We search 11 crystals that contain iron for one with a net spin moment per atom of 1.523 μB, within 0.050 μB, and calculate each candidate in turn with PBEsol in GPAW. We take the structures from an earlier relaxation with PBE.

Previous calculations supply the density of states near the Fermi level for all candidates. We list them here.

```
candidate   structure  DOS within 0.2 eV of the Fermi level (states/eV per atom)
FePd        NiAs type                                                       0.84
FeRh        CsCl type                                                       1.02
Fe5Pt2Os         Cmmm                                                       1.22
Fe2CoAu        P4/mmm                                                       1.00
Fe2Co3Ni3        Pmmm                                                       0.86
Cr3Fe3Sn2       P-6m2                                                       0.73
FeSi           P6/mmm                                                       0.73
FeCo3            Pmm2                                                       1.13
SrCaTiFeO6      F-43m                                                       0.31
Fe2NiPt          P2/m                                                       0.89
MnFePd2        P4/mmm                                                       1.07
```

The choice of candidates follows earlier results for crystals that contain iron, in which those with a higher density of states near the Fermi level mostly show a larger net spin moment per atom.

For FeCo3, the first candidate, we get 1.810 μB. The result is too high. Next comes FeRh, whose density of states near the Fermi level is lower at 1.02 states/eV per atom, and it yields 2.114 μB. The result for FeRh runs against the rule of thumb, so other factors besides the density of states near the Fermi level play a part. We need a lower result, so we take Cr3Fe3Sn2, with a lower density of states near the Fermi level of 0.73 states/eV per atom. The calculation gives 0.880 μB. A straight line through the last two results puts the target at a density of states near the Fermi level of about 0.88 states/eV per atom. Of the crystals left, Fe2NiPt comes nearest, with 0.89 states/eV per atom. It gives 1.604 μB. Fitting a straight line to the last two results gives about 0.87 states/eV per atom for the density of states near the Fermi level. The closest candidate left is Fe2Co3Ni3 (0.86 states/eV per atom), which yields 1.500 μB. That makes this crystal the one we want, and we stop here.